For Al2SbAs (R3m), the thickness of a film with (11-20) faces is sought at which the ionisation energy equals 5.21 eV within 0.02 eV. The search uses r2SCAN as implemented in VASP. The available runs are restricted to 4.2, 6.3, 8.4 and 10.5 Å.

Run one is made at 6.3 Å and gives 5.33 eV. The value is too high. With only one point there is no indication of direction, so a second run follows at 10.5 Å, giving 5.22 eV. The result is within tolerance, which concludes the search.